Using PBE in Quantum ESPRESSO 7.5, we calculate the effective electron mass of 10 crystals of space group I-4 one at a time until one reaches 1.32 mₑ, within 0.05 mₑ. For each candidate, the table below lists the band gap obtained in earlier calculations.

```
candidate   band gap (eV)
ZnGa2Se4              1.4
AlInCdTe4             1.2
ZrHfSiGeO8            4.1
MgZnCd2Se4            1.1
Zr2SiPbO8             2.0
MgZnCd2S4             1.7
MgZnCd2Te4            1.1
Ga2CdSe4              1.3
GaInCdSe4             1.1
AlGa4P5               1.7
```

For crystals of space group I-4, earlier results indicate that the effective electron mass is mostly larger where the band gap is larger. This relation helps in choosing which candidate to try. For MgZnCd2Te4, the first candidate, the calculated effective electron mass is 0.09 mₑ. As the value is too low, the next candidate should have a larger band gap. For ZrHfSiGeO8, with 4.1 eV, the calculation gives 1.64 mₑ. Since the value is too high, we move to a crystal with a smaller band gap, namely Zr2SiPbO8 at 2.0 eV. Its result is 0.85 mₑ. After three runs, the search closes without finding the crystal it was looking for. Judging from the results and the guiding rule, that crystal should have a band gap somewhere between 2.0 eV and 4.1 eV, yet no remaining candidate lies in this interval. The nearest value obtained was 1.64 mₑ, for ZrHfSiGeO8.